Matching a wanted longitudinal speed of sound within crystals that contain zirconium

The goal is a longitudinal speed of sound of 6.48 km/s, with a tolerance of 0.10 km/s. We go through 9 crystals that contain zirconium one at a time and calculate the longitudinal speed of sound with MACE-MPA-0 in MACE. The table below collects the volume per atom of the candidates from earlier calculations.

```
candidate,structure,volume per atom (Å³)
ZrVCN,P4/mmm,10.839
ZrCrSiN3,P3m1,9.570
ZrHgS3,R-3c,23.439
Zr2VN3,P-3m1,11.124
ZrHfSn2O8,P2,12.487
ZrTaIr2Si2,Pmn2_1,15.535
Sr2ZrNbO6,P4/m,13.958
ZrSiS,P4/nmm,16.813
ZrTiW12,Cmmm,16.411
```

The choice follows a trend in earlier results for crystals that contain zirconium: where the volume per atom is larger, the longitudinal speed of sound is mostly lower. The first candidate is ZrTaIr2Si2, with a longitudinal speed of sound of 5.53 km/s. The result lies below the target. We move to a smaller volume per atom and take Zr2VN3 (11.124 Å³), which yields 7.50 km/s. A straight line through the last two results puts the target at a volume per atom of about 13.408 Å³. Of the remaining candidates, Sr2ZrNbO6 comes nearest (13.958 Å³) and gives 6.75 km/s. No untried candidate has volume per atom between 13.958 Å³ and 15.535 Å³, which is where the results and the search rule place the wanted crystal. The search therefore ends here. The closest value comes from Sr2ZrNbO6, with 6.75 km/s.